Goal: find the biaxial strain in the (001) plane at which the volume per atom of Ti3Al5 (Pmmm) reaches 17.05 Å³, within 0.03 Å³. Calculations with EAM in LAMMPS 22 Jul 2025 are used to answer this. Only -1.5, 0, +1.5 and +3 % are available as settings for the runs.

At 0 %, the first calculation returns 16.64 Å³.

Result too low at this point. It is known that stretching a crystal usually gives it more volume. Following that, +3 % was tried and gave 17.05 Å³. Close enough to 17.05 Å³. Done after two runs.